The aim was to find the pressure at which the change in volume per atom of GeSn2C3 (P3m1) reached -8.49 % within 0.30 %. This was determined from rev-vdW-DF2 calculations in VASP. The grid of settings comprised 2, 4, 6 and 8 GPa only.

A first calculation was made at 4 GPa and gave -4.80 %. The result exceeded the target. With only one point available, the direction of change was unknown, and a further run at 8 GPa gave -8.51 %. With this result inside the tolerance, the search ended. Interpolation between the runs placed exactly -8.49 % at about 7.98 GPa.